At what pressure does Ru (hcp) reach a c-axis Drude plasma energy of 9.35 eV, within 0.01 eV? I worked it out with PBE calculations in VASP. Keep in mind that I can only compute at 0, 2.5, 5, 7.5 and 10 GPa.

My first run was at 0 GPa, which gives 9.30 eV. A run at one limit of the range gave a value that is too low. The search can only move inward from there. Next comes 2.5 GPa, with a result of 9.35 eV. Since this is within the tolerance, I ended the search here.